**Which of the crystals that contain hafnium meets a set transverse speed of sound**

This search looked for a transverse speed of sound of 2.06 km/s, within 0.07 km/s, among 10 crystals that contain hafnium. The transverse speed of sound was computed candidate by candidate with SevenNet-l3i5+D3(BJ) in SevenNet 0.13.0.

The table below gives the known mean atomic mass of every candidate.

```
candidate   structure  mean atomic mass (u)
Hf2SiSnO8         P-1                 52.65
RbHf2AlS5O       Amm2                 64.57
HfTi3Se8           P1                 79.49
HfZnO3           C2/m                 58.37
Ba2Hf7S16         R-3                 81.48
HfSi2SnO8       I-4m2                 40.11
HfTiPb2O6        P4mm                 73.68
RbHf2AlS6      P4/mmm                 66.18
ZrHf3O8            P1                 62.89
Hf3TiSe8           P1                101.26
```

Earlier results for crystals that contain hafnium showed that those with a higher mean atomic mass mostly had a lower transverse speed of sound. This trend guided the choice of candidates.

The search began with RbHf2AlS5O, which gave 2.66 km/s. Since the value exceeded the target, HfTi3Se8 was chosen for its higher mean atomic mass of 79.49 u. Its result was 2.04 km/s. This was the crystal sought, and the search for 2.06 km/s ended after two runs.